Tuning the volume per atom of HgS (P3_221) by pressure

We want the pressure at which HgS (P3_221) has a volume per atom of 22.6 Å³, with a tolerance of 0.1 Å³. Each run is an r2SCAN+D3(BJ) calculation in VASP 6.6.1. Runs can be done at 0, 0.5, 1, 1.5 and 2 GPa, and at no other setting.

We start at 0 GPa. The result is 24.1 Å³. At this point the result is too high. It is known that pressure lowers the volume per atom. Applying this, the next setting is 0.5 GPa, and the run gives 23.7 Å³.

A straight line through the last two runs reaches the target at about 1.87 GPa. The nearest available setting is 2 GPa, and it gives 22.6 Å³. This lies within the tolerance around the target, and the search is complete after three runs.

Here are all the runs from the steps above, in the order in which they were made.

```
pressure (GPa)  volume per atom (Å³)
0                               24.1
0.5                             23.7
2                               22.6
```